Search for a target effective hole mass among crystals of space group R3m

Among 9 crystals of space group R3m, a crystal with an effective hole mass of 0.31 mₑ, within 0.02 mₑ, is sought. Candidates are calculated one after another with vdW-DF-cx, using SIESTA. The table below lists the minimum direct gap of each candidate, as obtained in earlier calculations.

| candidate | minimum direct gap (eV) |
|---|---|
| Al5As4P | 2.073 |
| InAlSb2 | 0.339 |
| GaInS2 | 0.943 |
| MgBe3Te2S2 | 2.063 |
| MgHgS2 | 0.845 |
| GaInSe2 | 0.314 |
| Ca2Zn5O7 | 1.194 |
| ScInH2F2 | 1.470 |
| Be3CdTe2S2 | 1.618 |

Earlier results for crystals of space group R3m show that those with a larger minimum direct gap mostly have a larger effective hole mass. This guides the choice of candidates.

Beginning with GaInSe2, the calculation yields an effective hole mass of 0.11 mₑ.

Because the result lies below the target, the choice falls on a crystal with a larger minimum direct gap, namely MgHgS2 (0.845 eV). The calculated value is 0.27 mₑ.

A straight line through the last two results puts the target at a minimum direct gap of about 0.978 eV. Of the remaining candidates, GaInS2 comes closest (0.943 eV), and it gives 0.28 mₑ.

As the value is too low, a candidate with a larger minimum direct gap is selected, namely Ca2Zn5O7, with 1.194 eV. Its result is 0.96 mₑ.

The search was closed after four runs. The range in which the sought minimum direct gap should lie, 0.943 eV to 1.194 eV, was inferred from the accumulated results and the guiding rule. No untried candidate falls within it. The closest result was 0.28 mₑ, obtained for GaInS2.